Finding the pressure at which CS2 (rutile) reaches the wanted minimum direct gap

We want to know at which pressure the minimum direct gap of CS2 (rutile) comes to 3.873 eV, give or take 0.020 eV. The calculations were done with HISS in the unnamed plane-wave code. These values were computed on structures that had already been relaxed with r2SCAN+rVV10. Keep in mind that we can run it at 0, 0.5, 1, 1.5 and 2 GPa, and at no other setting.

Starting at 0.5 GPa, the result was 3.991 eV.
That is too high, and from one run alone it isn't clear which way to go, so the second run was at 0 GPa. It gave 4.153 eV.
A straight line through the last two runs reaches the target at about 0.86 GPa. The nearest setting available is 1 GPa, which gave 3.867 eV.
This result is close enough to 3.873 eV, so no further runs are needed. The search took three runs in total.